### Tuning the minimum direct gap of BiSbSe3 (single layer) by biaxial strain in its plane

Target: a minimum direct gap of 1.235 eV within 0.006 eV for BiSbSe3 (single layer). Variable: biaxial strain in its plane. Calculations: r2SCAN, VASP. Restriction: the setting is limited to -1.2, 0, +1.2 and +2.4 %.

First run, at 0 %: 1.278 eV. The value is too high. One run does not give the direction, so a second run follows at +1.2 %: 1.237 eV. That meets the target of 1.235 eV within the tolerance, so no further run is needed.